## Search over biaxial strain in the (001) plane for a chosen volume per atom of ZnCdW2O8 (P2)

Which biaxial strain in the (001) plane gives ZnCdW2O8 (P2) a volume per atom of 12.20 Å³, within 0.02 Å³? Each run is a MACE-MPA-0 calculation in MACE. Calculations can be done at -3, -2, -1 and 0 % only.

First run at −1 %: 12.35 Å³.

Current value: too high. It is known that stretching a crystal usually gives it more volume. This points to −2 % as the next setting, and it gives 12.20 Å³. This is within the tolerance, so the search ends.